Fermi velocity of NbB2 (P6/mmm) as a function of pressure

At which pressure does the Fermi velocity of NbB2 (P6/mmm) reach 8.539 ×10⁵ m/s, within 0.010 ×10⁵ m/s? LAK calculations in VASP are used to find out. Runs are available only at 0, 2, 4, 6 and 8 GPa.

The first run, at 0 GPa, gives 8.453 ×10⁵ m/s. The starting run, at the edge of the range, returned a value below the target. This leaves settings on a single side. The run with 4 GPa follows and yields 8.575 ×10⁵ m/s. A linear estimate from the last two runs puts the target near 2.8 GPa. The closest setting available is 2 GPa, and it yields 8.516 ×10⁵ m/s. Neither 2 GPa nor 4 GPa gives a result within the tolerance, although the target of 8.539 ×10⁵ m/s falls between them. These are neighbouring settings, so no other choice remains. The closest result is 8.516 ×10⁵ m/s, for 2 GPa, and a straight line between the two points reaches the target at about 2.8 GPa.